This memo reports a search among 12 crystals that contain magnesium for one with a minimum direct gap of 1.3 eV, to within 0.2 eV. Candidates are calculated one after another with HSE06@PBE using GPAW. Prior to the calculations, each structure was relaxed with PBE.

The mean atomic mass of every candidate is already known and is listed below.

| candidate | structure | mean atomic mass (u) |
|---|---|---|
| MgZnO2 | Ama2 | 30 |
| MgZrN2 | R-3m | 36 |
| Ba3Mg2ZnB3O9F3 | R3 | 36 |
| MgGeO3 | R-3 | 29 |
| MgCl2 | rutile | 32 |
| Cs2Mg2BiSb | P4mm | 108 |
| Mg2GeO4 | P-3m1 | 26 |
| NaMgBO3 | C2/c | 18 |
| MgZnF4 | I4_1/amd | 28 |
| Mg2Hg3Te4S | Cm | 119 |
| Mg3In2N4 | C2/c | 40 |
| MgBeO2 | P3m1 | 16 |

Among crystals that contain magnesium, a higher mean atomic mass has mostly gone with a smaller minimum direct gap in earlier results, and the search uses this as a guide.

Starting with MgGeO3 gives a minimum direct gap of 5.4 eV.

Too high. Moving to a higher mean atomic mass, the next candidate is Cs2Mg2BiSb (108 u), which gives 1.3 eV.

Since this crystal fits, the search stops after two runs.